### Finding a set minimum direct gap among crystals that contain titanium

Task: among 15 crystals that contain titanium, find one with a minimum direct gap of 2.4 eV, within 0.1 eV. Method: PBE. Program: VASP. One candidate per run. The candidates and their mean nearest-neighbour distance, as known from earlier calculations, are as follows.

```
candidate    structure  mean nearest-neighbour distance (Å)
PbTiO3            I4/m                                 1.93
Li8TiGeO8         Amm2                                 1.88
TiC2O6            C222                                 1.43
TiO2          P6_3/mmc                                 1.82
TiSiO4              Cc                                 1.69
CaTiO3            Imma                                 2.04
ZrTiO4           P-4m2                                 1.99
Ti3SnPb2O9      P4/mmm                                 2.14
ZrTiO4              Pc                                 1.92
BaTiH2S2          Pmm2                                 2.19
SrTiO3          P4/mbm                                 2.13
Ti2GeO6           C222                                 1.78
LaTi2AgO6       P4/mmm                                 2.10
Ba4Ti5PbO15     P4/mmm                                 2.17
TiTl2F6          P-3m1                                 2.15
```

Earlier results for crystals that contain titanium show a trend. Those with a larger mean nearest-neighbour distance mostly have a smaller minimum direct gap. This guides the choice of candidates.

Run 1 is for Ti3SnPb2O9. It gives 1.4 eV. The last result is too low, so the search moves to a smaller mean nearest-neighbour distance. ZrTiO4 (Pc) (1.92 Å) gives 2.9 eV. A straight line through the last two results puts the target at a mean nearest-neighbour distance of about 1.99 Å. Closest among those left is ZrTiO4 (P-4m2) (1.99 Å), which gives 2.4 eV. This crystal is the one sought. The search ends.